### Selection by minimum direct gap within a set of crystals that contain aluminium

The goal is to find, among 13 crystals that contain aluminium, a crystal with a minimum direct gap of 6.314 eV. A deviation of 0.100 eV is accepted. The minimum direct gap of each candidate is computed separately with LAK in VASP. All calculations start from structures that PBE had already relaxed. For every candidate, the mean atomic mass is known in advance. It is listed below.

| candidate | mean atomic mass (u) |
|---|---|
| InAlN2 (Pna2_1) | 42.5 |
| Al4Sb3As (P-43m) | 68.5 |
| Al2GaInO6 (R3) | 33.5 |
| Al2AsP (P3m1) | 40.0 |
| AlGaInP3 (P3m1) | 50.7 |
| La2YAl3O9 (Cmmm) | 39.4 |
| Al2Ga2AsP3 (Amm2) | 45.2 |
| ScAl2InN4 (R-3m) | 33.7 |
| Al3BiO6 (R3) | 38.6 |
| AlIn3As3P (Pm) | 78.4 |
| Al5GaN6 (Cm) | 24.1 |
| Al2O3 (Ia-3) | 20.4 |
| AlInAsP (Pmm2) | 61.9 |

Among crystals that contain aluminium, a higher mean atomic mass mostly goes with a smaller minimum direct gap. The search uses this rule to choose the next candidate.

The search begins with AlIn3As3P, which gives a minimum direct gap of 1.085 eV.

The value is below the target. The next candidate needs a lower mean atomic mass. Al2O3 has 20.4 u and gives 6.364 eV.

This crystal fulfils the target of 6.314 eV. The search is complete.